The task is to tune the biaxial strain in the (0001) plane for WMoSe2S2 (P3m1) until its volume per atom is 17.86 Å³, give or take 0.07 Å³. Each run is a PET-MAD-S 1.6+D3(BJ) calculation in UPET. The available settings are -4.5, -3, -1.5 and 0 %. No other values can be run.

The search begins at -3 %, where the value is 18.29 Å³. So far the value is too high. Physics helps here: stretching a crystal usually gives it more volume. The next run therefore uses -4.5 % and gives 17.86 Å³. The result lies within the tolerance, so the search is over.